At which biaxial strain in the (0001) plane does the volume per atom of MgTe (wurtzite) come to 31.649 Å³, within 0.070 Å³? This was answered with SevenNet-0+D3(BJ) calculations in SevenNet. Runs were possible only at -3.6, -2.4, -1.2 and 0 %.

The search started at 0 %, which gave 33.022 Å³. The last value came out too high. As stretching a crystal usually gives it more volume, the appropriate side was clear, and -2.4 % produced 32.152 Å³. A straight line through the last two runs reached the target at about -3.8 %. The nearest available setting, -3.6 %, gave 31.648 Å³. This was close enough to 31.649 Å³ to end the search. In total it took three runs.